Biaxial strain in the (010) plane as a control on the volume per atom of B6PN5 (Cm)

This section traces a search for the biaxial strain in the (010) plane at which the volume per atom of B6PN5 (Cm) equals 6.58 Å³, within 0.02 Å³, based on r2SCAN calculations performed in VASP. No settings other than -2, -1, 0, +1 and +2 % were considered in the runs.

The search opens with a run at 0 %, which gives 6.83 Å³.
The current value is too high, and the physics offers a clear guide here: stretching a crystal usually gives it more volume. Following this, the search turns to -2 %, where the value is 6.59 Å³.
With the result now inside the tolerance, the search ends. It required two runs in all.